## Share of Ba replaced by Sr needed for a given lattice parameter a of BaTe (rock salt)

For BaTe (rock salt), the share of Ba replaced by Sr is adjusted until the lattice parameter a comes to 6.7977 Å, within 0.0200 Å. The lattice parameter a is calculated with PBEsol in Quantum ESPRESSO 7.5. Runs are available only at 0, 25, 50, 75 and 100 %.

Starting at 100 %, the calculation gives 6.6061 Å. The starting setting was the most extreme one available. Its value fell short of the target. Settings on the far side do not exist, so the search moved the other way. With 75 %, the value is 6.7055 Å.

A linear estimate from the last two runs puts the target near 52 %. The closest setting is 50 %, which gives 6.7949 Å. This is within the tolerance of the target, so the search stops.